### Setting the pressure so that BaAl2SnO6 (P4/mmm) has the required lattice parameter c

We seek the pressure at which BaAl2SnO6 (P4/mmm) has a lattice parameter c of 7.283 Å (tolerance 0.009 Å). The lattice parameter c is calculated with PBEsol, using VASP. Restrict the search to 0, 4, 8, 12 and 16 GPa, since these are the only settings at which runs can be carried out.

Run 1 at 16 GPa: 7.207 Å. At present the value is too low. It is known that pressure usually shortens the lattice parameters, so the search moves to 12 GPa. This gives 7.246 Å. A straight line through the two latest results meets the target near 8.2 GPa, so the next run is at 8 GPa: 7.288 Å. This falls within the tolerance, which ends the search.